The aim was a density of 3.729 g/cm³ for Al4Sb2PN (R3m), to within 0.006 g/cm³, by adjusting the pressure. The calculations used PET-OMat-S in UPET. Runs are possible at 0, 0.5, 1 and 2 GPa and at no other settings.

At 0 GPa, the calculation gives 3.695 g/cm³. At this point the result is too low. It is known that pressure raises the density, so the search moves to 0.5 GPa. This gives 3.726 g/cm³. This lies within the tolerance, so the search ends here.